# Search among crystals of space group Amm2 that contain boron for a wanted shear modulus

Using UPET 0.3.1 with PET-OMat-S, the shear modulus was computed candidate by candidate to find which of 10 crystals of space group Amm2 that contain boron comes to 134 GPa within 3 GPa.

Each candidate's formation energy has been obtained in earlier calculations. The values are summarised in the following table.

| candidate | formation energy (eV/atom) |
|---|---|
| FePdB2 | -0.0819 |
| Ni2BC | 0.1780 |
| CoNi2B3 | -0.2674 |
| FeCuBC | 0.3616 |
| FeCo2NiB4 | -0.3296 |
| B8SbAsP6 | -0.2212 |
| Cr2WB3 | -0.4517 |
| GaB3P4 | -0.2017 |
| VMnAl2B2 | -0.4434 |
| MnFe3Co4B4 | -0.2839 |

Among crystals of space group Amm2 that contain boron, a higher formation energy has mostly gone with a lower shear modulus in earlier results, and the choice of candidates follows this trend. For FePdB2, the first candidate, the result is 89 GPa. Since the value is below the target, the next choice is Cr2WB3, whose formation energy is lower at -0.4517 eV/atom. The result is 181 GPa. A linear estimate from the last two results places the target near a formation energy of -0.2628 eV/atom, so CoNi2B3, at -0.2674 eV/atom the closest among those left, is calculated next. It yields 115 GPa. Joining the last two results by a straight line gives an estimated formation energy of about -0.3205 eV/atom, and FeCo2NiB4, with -0.3296 eV/atom, is the closest candidate left. Its result is 136 GPa. Because this result lies within the tolerance, this crystal is the one sought, identified after four runs.